On the thickness of a hydrogen-capped film with (10-10) faces required for a given ionisation energy of SiGe3 (P6_3mc)

The aim is to find the thickness of a hydrogen-capped film with (10-10) faces at which the ionisation energy of SiGe3 (P6_3mc) equals 4.424 eV, within a tolerance of 0.030 eV. The calculations use PBEsol in VASP. The set of settings at which calculations were possible is limited to 3.4, 6.9, 10.3 and 13.7 Å.

A first run is made at 6.9 Å, giving 4.552 eV. Being too high, the first value calls for a second run, since the appropriate direction cannot be inferred from one result. At 3.4 Å, the value is 4.870 eV. The previous step went in the wrong direction. The next run is therefore placed on the opposite side, at 10.3 Å, and yields 4.408 eV. With this result inside the tolerance, the search is complete after three runs.